### Searching crystals of space group P-3m1 that contain palladium for a wanted longitudinal speed of sound

Among 10 crystals of space group P-3m1 that contain palladium, we are looking for one whose longitudinal speed of sound is 4.545 km/s, to within 0.030 km/s. Each candidate is calculated in turn with EAM in LAMMPS 22 Jul 2025.

Earlier calculations provide the mean nearest-neighbour distance of every candidate, as listed here.

| candidate | mean nearest-neighbour distance (Å) |
|---|---|
| FePd | 2.599 |
| Ni2Pd | 2.528 |
| CoCuPd | 2.587 |
| Fe3Co2Pd | 2.466 |
| Ni5Pd | 2.509 |
| FeNi4Pd | 2.510 |
| Co5Pd | 2.507 |
| NiPd | 2.566 |
| Co3Pd2 | 2.546 |
| Fe5Pd | 2.563 |

For crystals of space group P-3m1 that contain palladium, earlier results point to an opposite trend: a larger mean nearest-neighbour distance mostly means a lower longitudinal speed of sound. That trend guides our choice.

The first candidate is Ni5Pd, and its longitudinal speed of sound comes out at 4.967 km/s. Too high. The next candidate should have a larger mean nearest-neighbour distance, so we pick Fe5Pd, with 2.563 Å, and get 4.520 km/s. This is the crystal we were looking for.